Selecting from crystals that contain aluminium by target effective electron mass

Among 12 crystals that contain aluminium, the task is to find a crystal whose effective electron mass is 0.361 mₑ to within 0.020 mₑ. The effective electron mass is calculated with PBE+D3(BJ), in SIESTA, candidate by candidate. The geometries used were relaxed with PBEsol in advance.

The table sets out the band gap of every candidate, as known from earlier calculations.

| candidate | structure | band gap (eV) |
|---|---|---|
| GaAlP2 | Pmc2_1 | 1.428 |
| AlInCu2O4 | P-3m1 | 0.750 |
| Al2GaInSe6 | Pm | 0.888 |
| Al2O3 | C2/m | 4.584 |
| Al4GaInN6 | Cm | 2.264 |
| AlGaInAs3 | P1 | 0.725 |
| Al2GaIn2As5 | R3m | 0.403 |
| AlGaInAs3 | Fdd2 | 0.705 |
| Al3InO6 | R3 | 3.727 |
| Al4Ga4AsP7 | P3m1 | 1.182 |
| Al2GaIn2P5 | Cm | 1.232 |
| AlGaIn2S6 | Cm | 1.065 |

Earlier results for crystals that contain aluminium show that those with a larger band gap mostly have a larger effective electron mass, which guides the choice.

Starting with AlGaInAs3 (P1), the calculated effective electron mass is 0.051 mₑ.

Too low, so the search moves to a larger band gap and takes Al3InO6, with 3.727 eV. The result is 0.359 mₑ.

Close enough to 0.361 mₑ, so this crystal is the one looked for.